For SrZr2PbO6 (Pmm2), which strain along [010] under uniaxial stress brings the mean nearest-neighbour distance to 2.1386 Å, within 0.0010 Å? We calculate it with PBE, using VASP. The available runs are at -3.6, -2.4, -1.2 and 0 % only.

We start at 0 % and get 2.1623 Å. The value so far is too high. Since stretching a crystal usually moves its atoms apart, the next setting to try is −1.2 %, and it gives 2.1551 Å. Drawing a line through the last two points puts the target near −3.9 %. We take −3.6 %, the closest option, and get 2.1382 Å. That lands within the tolerance around the target 2.1386 Å, and we stop.

The following table puts the runs described above side by side, in the sequence they were made.

```
strain (%)  mean nearest-neighbour distance (Å)
0                                        2.1623
−1.2                                     2.1551
−3.6                                     2.1382
```